### Which pressure gives LuYN2 (P-3m1) the wanted volume per atom

Runs with r2SCAN in VASP determine at which pressure the volume per atom of LuYN2 (P-3m1) equals 13.75 Å³, within 0.05 Å³. Only the settings 0, 4, 8, 12 and 16 GPa are available for runs.

Starting at 0 GPa, the calculation gives 14.03 Å³. Because pressure lowers the volume per atom, a result that is too high points to 4 GPa as the next setting. That run gives 13.73 Å³.

That is within the tolerance, which ends the search after two runs. Interpolating between the runs puts exactly 13.75 Å³ at about 3.73 GPa.